This section determines the pressure at which Na2Te (antifluorite) has a mean nearest-neighbour distance of 2.99 Å, to within 0.01 Å, using PBEsol calculations in Quantum ESPRESSO 7.5. Only a fixed set of settings could be run, namely 0, 2, 4 and 6 GPa.

My first calculation was made at 0 GPa and gave 3.14 Å. It is known that pressure usually brings the atoms closer together. Because the current value was too high, this pointed to 2 GPa as the next setting, and the run there gave 3.06 Å. According to a linear estimate, the target lies at about 3.7 GPa. The run at 4 GPa, as close to this as the settings allow, gave 2.99 Å. Since this value lies within the tolerance, no further runs were needed, and the search took three runs in total.